### Tuning the mean nearest-neighbour distance of Cs2HgBiF6 (Fm-3m) by pressure

The task is to find the pressure at which the mean nearest-neighbour distance of Cs2HgBiF6 (Fm-3m) reaches 2.4848 Å, within 0.0030 Å. This is determined by calculations with PET-MAD-S 1.6 in UPET. Permitted settings for the runs: 0, 1, 2, 3 and 4 GPa.

The search starts at 0 GPa, with a result of 2.5138 Å. Given that the present value is too high and that pressure usually brings the atoms closer together, the appropriate next setting is 2 GPa. It gives 2.4856 Å. The result is within the tolerance, so no further runs are needed. Total: two runs.